# Searching crystals of three elements for a target density

We have 16 crystals of three elements and want one whose density is 3.97 g/cm³, give or take 0.20 g/cm³. We calculate the density for one candidate after another with PET-MAD-S 1.6+D3(BJ) in UPET 0.3.1. The mean atomic mass is known for each crystal, and we list it below:

```
candidate  structure  mean atomic mass (u)
SrV2O6         Fm-3m                    32
Ca4CBr4       I4/mmm                    55
CdHg4Se5         R3m                   131
ZrHf3O8        P-42m                    63
SrIn2P2     P6_3/mmc                    76
Ca3In2N4        C2/c                    45
AsNF2         Cmc2_1                    32
Al3AsP2           Cm                    36
Al4GaN5          R3m                    25
CuInS2         I-42d                    61
GaIn3Se4          Pm                    91
GaCuO2      P6_3/mmc                    41
KTaO3            R-3                    54
Bi2SeO5         Aem2                    72
Sr2SCl2         Ibam                    56
AuSbS3          C2/c                    83
```

We lean on a trend from earlier results. In crystals of three elements, the ones with a higher mean atomic mass mostly show a higher density, and that tells us where to look.

We start with CuInS2, and its density comes out at 4.83 g/cm³.

That lands too high. We choose Ca3In2N4, which has a lower mean atomic mass of 45 u, and get 4.83 g/cm³.

That is too high, so we pick a crystal with a lower mean atomic mass: SrV2O6, at 32 u, which gives 4.59 g/cm³.

Since we're above the target, we try Al4GaN5, with its lower mean atomic mass of 25 u. It gives 3.91 g/cm³.

This crystal meets 3.97 g/cm³, and we need to look no further.